# Finding the pressure that gives HgO (C2/c) its desired volume per atom

The aim here is to find the pressure at which HgO (C2/c) attains a volume per atom of 15.83 Å³, to within 0.10 Å³. The answer comes from calculations with HSE06+D3, run in VASP 6.6.1. Within this study, a crystal can be computed at 0, 1.5, 3, 4.5 and 6 GPa only.

The first run, at 0 GPa, gives 17.27 Å³. It is well established that pressure lowers the volume per atom. As the current result was too high, the setting 3 GPa was the sensible next choice, and it returned 15.85 Å³. This meets the target within the tolerance, and two runs were needed in all.